The question addressed is which biaxial strain in the (001) plane brings the density of ScNiBi (half-Heusler) to 8.952 g/cm³, within 0.010 g/cm³. Answers are obtained from PBEsol calculations carried out in VASP. Calculations are available only at the following settings: -2.4, -1.6, -0.8 and 0 %.

Starting at 0 %, one obtains 8.855 g/cm³. The result up to this point is too low. Given that stretching a crystal usually lowers its density, the setting -1.6 % is examined next. It gives 9.052 g/cm³.

A linear estimate from the two latest runs gives approximately -0.79 %. The nearest available setting is -0.8 %, where the result is 8.953 g/cm³. This value satisfies the tolerance, and the search therefore ends.